The target is an electron affinity of 4.0 eV ± 0.1 eV. Among 9 films that contain oxygen, candidates are calculated one by one using PBE+D3(BJ) (CP2K 2026.2). The mean nearest-neighbour distance of the candidates, known from previous calculations, is listed below.

```
candidate       crystal structure    film  mean nearest-neighbour distance (Å)
AlGaO3(0001)                  R-3   8.8 Å                                1.870
LiGaO2(110)                P4/mmm   4.2 Å                                1.978
ZnO(10-10)               wurtzite   5.6 Å                                1.899
MgO(001)                rock salt  12.7 Å                                2.125
SrCuO2(001)                  Cmcm   3.9 Å                                2.002
GeO2(0001)                 P3_121   5.8 Å                                1.708
Ga2SiGeO7(010)                 Cm   4.1 Å                                1.787
Zn3SO2(100)                  Imm2   5.2 Å                                1.984
CeO2(111)                fluorite   6.3 Å                                2.342
```

The selection is guided by earlier results for films that contain oxygen: in these, the electron affinity mostly falls as the mean nearest-neighbour distance rises.

1. For LiGaO2(110), the first candidate, the calculated electron affinity is 4.7 eV.
2. The next candidate, MgO(001), has a larger mean nearest-neighbour distance of 2.125 Å, chosen because the last result was too high. Its result is 1.5 eV.
3. The last two points, taken as linear, give a mean nearest-neighbour distance of about 2.010 Å for the target. The nearest remaining candidate, SrCuO2(001) with 2.002 Å, gives 3.8 eV.
4. From a linear fit to the last two results, the target corresponds to a mean nearest-neighbour distance near 1.991 Å. Zn3SO2(100), at 1.984 Å, is calculated next: 4.0 eV.

This crystal meets the criterion. The search ends after four runs.